Finding the biaxial strain in the (001) plane that gives HfTaC2 (Cm) a chosen volume per atom

This section searches for the biaxial strain in the (001) plane that gives HfTaC2 (Cm) a volume per atom of 11.664 Å³, within 0.030 Å³, using MACE-MPA-0 in MACE. The workflow can run calculations only at -3, -2, -1 and 0 %.

At 0 %, the first calculation gives 11.773 Å³.
The current value is too high. Since stretching a crystal usually gives it more volume, the next setting has to lie on the side that corrects this, which is −1 %. It gives 11.602 Å³.
The search ends without a setting inside the tolerance. The target of 11.664 Å³ falls between the results of −1 % and 0 %, two neighbouring settings, but neither lands close enough. The better of them is −1 %, at 11.602 Å³. Linear interpolation between the two results gives about −0.6 % for the target.